A crystal with a chosen surface energy among films with (111) faces

Which of 11 films with (111) faces has a surface energy of 1.321 J/m², within 0.030 J/m²? Each candidate is calculated in turn. The calculations use EAM in LAMMPS 22 Jul 2025.

Earlier calculations give the mean nearest-neighbour distance of each candidate. The table lists them.

| candidate | crystal structure | film | mean nearest-neighbour distance (Å) |
|---|---|---|---|
| NiAu3(111) | Cu3Au type | 11.5 Å | 2.72 |
| CuAu3(111) | Cu3Au type | 4.6 Å | 2.62 |
| Cu(111) | fcc | 10.5 Å | 2.54 |
| NiCu3(111) | Cu3Au type | 6.1 Å | 2.52 |
| NiAg3(111) | Cu3Au type | 11.3 Å | 2.75 |
| W(111) | bcc | 10.0 Å | 2.68 |
| Cu3Au(111) | Cu3Au type | 8.7 Å | 2.57 |
| Co3Cu(111) | Cu3Au type | 8.2 Å | 2.49 |
| Pd(111) | fcc | 13.7 Å | 2.71 |
| Co3Au(111) | Cu3Au type | 6.3 Å | 2.56 |
| Ti3Ag(111) | Cu3Au type | 4.7 Å | 2.84 |

Earlier results cover films with (111) faces. In them, a lower surface energy usually accompanies a larger mean nearest-neighbour distance. That trend guides which candidate comes next. A first calculation for CuAu3(111) gives 1.283 J/m². This lies below the target. The search moves to a smaller mean nearest-neighbour distance. The candidate is Cu3Au(111) (2.57 Å), and it gives 1.313 J/m². It matches the target of 1.321 J/m². The search stops after two runs.